### Control of mean nearest-neighbour distance in GaAs (zinc blende) by biaxial strain in the (110) plane

At which biaxial strain in the (110) plane does the mean nearest-neighbour distance of GaAs (zinc blende) reach 2.455 Å, within 0.001 Å? This is answered by calculations with Tersoff in LAMMPS 22 Jul 2025. The setting can take only the values -1, 0, +1 and +2 %, and each run uses one of these.

The search starts at 0 %. The result there is 2.448 Å.

The current value is too low, and stretching a crystal usually moves its atoms apart. Accordingly, +2 % is chosen next. It gives 2.457 Å.

The target lies between the results at 0 % and +2 %, so the next run is at +1 %, between the two. It gives 2.451 Å.

The target of 2.455 Å falls between the results of two adjacent settings, +1 % and +2 %. Both miss the tolerance. The nearer result belongs to +2 % and is 2.457 Å. On a straight line between the two results, the target is reached at about +1.7 %.